The task is to find the share of Sr replaced by Ba for which the band gap of SrS (rock salt) equals 2.76 eV, allowing 0.02 eV. Runs are done with rSCAN in Quantum ESPRESSO. Before these runs the structures were relaxed with a different method, PBE. Calculations are limited to the settings 0, 25, 75 and 100 %.

First run at 0 %: 2.95 eV.

An end setting was used first and its value is too high. Only one side is left to search, and 25 % comes next, with 2.77 eV.

Inside the tolerance, so search finished. Total: two runs.